The task: find, among 13 crystals of three elements, a crystal whose band gap is 1.613 eV, within 0.100 eV. Each candidate gets its own PBEsol+D3(BJ) calculation in SIESTA. The calculations start from crystal structures that PBEsol has already relaxed.

The mean atomic mass is known for all candidates. The table collects it.

| candidate | structure | mean atomic mass (u) |
|---|---|---|
| AlIn4P5 | Cm | 64.11 |
| ZnSnN2 | R3m | 53.03 |
| Ge3SnO8 | Immm | 38.72 |
| GeSn3O8 | Immm | 46.40 |
| GaInSb2 | P3m1 | 107.02 |
| SrMgF4 | P4/mmm | 31.32 |
| NaBiS2 | I4_1/amd | 74.02 |
| InAlN2 | I-42d | 42.45 |
| Al3AsP2 | Cm | 36.30 |
| SiGeO4 | I4_1md | 27.45 |
| Ga2AsP | R3m | 61.34 |
| AlB3N4 | Pm | 14.43 |
| SrLi4N2 | I4_1/amd | 20.48 |

Among crystals of three elements, a higher mean atomic mass mostly goes with a smaller band gap, according to earlier results. This guides our next pick. The first candidate is Ge3SnO8. It gives 0.968 eV. The value is too low. Next comes SiGeO4, whose mean atomic mass of 27.45 u is lower, and it gives 2.810 eV. A linear estimate from the last two results points to a mean atomic mass of about 34.77 u. We take Al3AsP2, at 36.30 u the closest remaining candidate, and obtain 1.650 eV. This is the crystal we are looking for, so the search stops here.